For La2O3 (P-3m1), we want the strain along [1-100] under uniaxial stress that gives a transverse strain of 0.664 % within 0.060 %. Calculations with r2SCAN in the unnamed code settle this. We can run the calculations at -1.5, -0.75, +0.75 and +1.5 %, and at no other settings.

At +0.75 %, the first result is -0.315 %.

The current result is too low. We know that a crystal that is stretched in one direction usually shrinks across it, so we move to -1.5 %, and the value there is 0.677 %. This is within the tolerance, so the search ends here.